From 10 crystals of space group P4/mmm, a crystal is to be identified whose effective hole mass is 1.7 mₑ, within 0.1 mₑ. The effective hole mass is obtained one candidate at a time from mBJ calculations in VASP. The crystal structures had been relaxed with r2SCAN before these calculations.

Earlier calculations give the following values of minimum direct gap for the candidates.

| candidate | minimum direct gap (eV) |
|---|---|
| Cs2SnPbF6 | 2.87 |
| Ba3Ti2SnO9 | 2.88 |
| Ba2ZrSnO6 | 4.00 |
| BaSr2Zr3O9 | 4.61 |
| Tl2SnPbF6 | 1.71 |
| ZrTiPb2O6 | 2.41 |
| BaSr2Hf3O9 | 5.55 |
| K2SnPbF6 | 3.18 |
| BaHfGa2O6 | 3.69 |
| Rb2SnPbF6 | 3.11 |

Earlier results for crystals of space group P4/mmm show that those with a larger minimum direct gap mostly have a larger effective hole mass. This guides the choice of candidates.

The first candidate is Rb2SnPbF6, whose effective hole mass comes out as 0.4 mₑ. As the value falls short of the target, the next candidate should have a larger minimum direct gap. This is BaSr2Zr3O9, at 4.61 eV, which gives 1.7 mₑ. As this agrees with the target value of 1.7 mₑ within the tolerance, this crystal is the one sought.